This memo describes a search for the pressure at which SiO2 (P6_222) has a lattice parameter c of 5.5626 Å, with a tolerance of 0.0030 Å. The calculations use PBE in Quantum ESPRESSO 7.5. Only the following settings can be evaluated: 0, 2.5, 5 and 10 GPa.

The starting point is 0 GPa. The result there is 5.5880 Å. The value so far is too high. Since pressure usually shortens the lattice parameters, the next run uses 2.5 GPa, which gives 5.5647 Å. This satisfies the tolerance, and the search is concluded.